A target effective hole mass among crystals of four elements

One at a time, 11 crystals of four elements are calculated with WC in SIESTA until one has an effective hole mass of 1.72 mₑ, within 0.06 mₑ. Earlier calculations give the band gap of each candidate, as listed below.

```
candidate,structure,band gap (eV)
AlGaIn2O6,P-6m2,1.64
CaMgNCl,I-4m2,1.36
MgPb2Se2S,P3m1,0.45
KNaGa2O4,P-1,2.90
CaMgHN,I-4m2,1.30
KLaTi2O6,Fm-3m,1.72
Mg2Zn2Te3Se,Pmm2,1.38
La2ScAlO6,C2/m,3.90
ZnAlPSe,R3m,2.09
Li2TaNbO6,R-3,2.71
Al5Sb3AsP,Cm,0.78
```

In earlier results for crystals of four elements, the effective hole mass was mostly larger where the band gap was larger. This rule, limited to crystals of four elements, informs the selection.

Mg2Zn2Te3Se is calculated first and gives 0.55 mₑ.

The result falls short. Choosing a larger band gap leads to KNaGa2O4 (2.90 eV), which gives 2.09 mₑ.

A straight line through the last two results puts the target at a band gap of about 2.53 eV. Of those left, Li2TaNbO6 comes nearest (2.71 eV) and gives 1.72 mₑ.

Having found the crystal that meets the target, the search stops after three runs.